At which biaxial strain in the (110) plane does GaN (rock salt) reach a volume per atom of 9.514 Å³, within 0.020 Å³? I worked this out with PBEsol calculations in ABINIT. Keep in mind that the calculations can only be done at -1.5, -0.75, 0, +0.75 and +1.5 %.

I started at 0 %, which gave 9.408 Å³.

With the current value too low, and given that stretching a crystal usually gives it more volume, the sensible next step was +1.5 %. It produced 9.632 Å³.

Drawing a straight line through the last two results puts the target near +0.71 %, so I went to the closest setting, +0.75 %, and got 9.519 Å³.

Since that falls inside the tolerance, no further runs were needed. In total it took three runs.